Among 10 crystals of space group Cmmm, we look for one with a volume per atom of 15.26 Å³, within 0.30 Å³. The volume per atom is calculated for one candidate at a time with r2SCAN+SOC in the unnamed code. The following table shows the mean atomic mass of each candidate, a property available before the search begins.

| candidate | mean atomic mass (u) |
|---|---|
| NbMo | 94.43 |
| VW3 | 150.62 |
| Hf4CN3 | 96.00 |
| ZrHf2N | 115.55 |
| Zr3VC4 | 46.58 |
| Sc3GaN4 | 32.58 |
| ZrHfN | 94.57 |
| ZrTi3N4 | 36.36 |
| HfTa | 179.72 |
| TiMo | 71.91 |

The choice of candidates is guided by what earlier results show for crystals of space group Cmmm: a higher mean atomic mass usually comes with a larger volume per atom.

1. We start with Zr3VC4. Its volume per atom is 12.01 Å³.
2. This is too low, so the next candidate should have a higher mean atomic mass: Hf4CN3, with 96.00 u. It gives 11.79 Å³.
3. Contrary to what the mean atomic mass suggested, Hf4CN3 takes the result further from the target. The rule of thumb has its limits, and we carry on. To bring the value up toward the target, we take VW3, with a higher mean atomic mass of 150.62 u. Its result is 15.27 Å³.

The target of 15.26 Å³ has now been reached closely enough, and this crystal ends the search after three runs.